# Searching among crystals of space group I4/mmm for a set value of Debye temperature

The question is which of 13 crystals of space group I4/mmm has a Debye temperature of 380.8 K, within 20.0 K. The Debye temperature is calculated one candidate at a time with MACE-MPA-0 in MACE.

Below, the candidates are listed with their known mean atomic mass.

| candidate | mean atomic mass (u) |
|---|---|
| Rb5Sr2As3 | 82.73 |
| Zr2VN3 | 45.90 |
| Al2Fe | 36.60 |
| Hf2VN3 | 74.99 |
| Co4Ni3 | 58.83 |
| Pb4TeSe2S | 143.30 |
| Hf3Nb2O10 | 58.75 |
| Ba4ZrHfTi2O12 | 55.34 |
| GaNi7P2 | 54.25 |
| CoCu2 | 62.01 |
| Mg4ZnO5 | 24.26 |
| Y2Ga5In | 80.16 |
| Na2PtH4 | 35.01 |

Among crystals of space group I4/mmm, a higher mean atomic mass mostly goes with a lower Debye temperature. The search uses this rule to choose the next candidate.

Candidate one is Y2Ga5In. Its calculated Debye temperature is 290.6 K. The result falls short of the target. So we choose CoCu2, whose mean atomic mass is lower at 62.01 u. Its result is 380.1 K. This is the crystal that was looked for. No further candidates need to be checked.